The goal is the share of Sb replaced by As at which Mg3Sb2 (C2/m) has a maximum zone-centre vibration frequency of 344.75 cm⁻¹, to within 3.00 cm⁻¹. Each run uses PET-OMAD-S in UPET 0.3.1. Calculations can be done for 0, 25, 50, 75 and 100 % and for no other setting.

The first setting tried is 75 %. It yields 328.58 cm⁻¹. That is too low. One run does not show which way to go, so we try 100 %. This gives 344.53 cm⁻¹. This meets the target, 344.75 cm⁻¹, within the tolerance. The search took two runs.